### Dependence of the density of Pt2SiGe (Pmn2_1) on biaxial strain in the (010) plane

Target: density of Pt2SiGe (Pmn2_1) equal to 12.58 g/cm³ ± 0.02 g/cm³, varying the biaxial strain in the (010) plane. Method: PBE, run in VASP 6.6.1. Runs can be performed at -1.5, -0.75, 0, +0.75 and +1.5 %, and at no other setting.

At +1.5 % the calculation yields 12.48 g/cm³. The current result is too low, and stretching a crystal usually lowers its density. The search therefore moves to 0 %. Result: 12.64 g/cm³. Assuming a straight line through the last two results, the target lies near +0.56 %. The run is made at the closest available setting, +0.75 %, and gives 12.57 g/cm³. The result lies within the tolerance, so the search ends here.

The table gives every run in order of execution.

```
strain (%)  density (g/cm³)
1.5                   12.48
0                     12.64
0.75                  12.57
```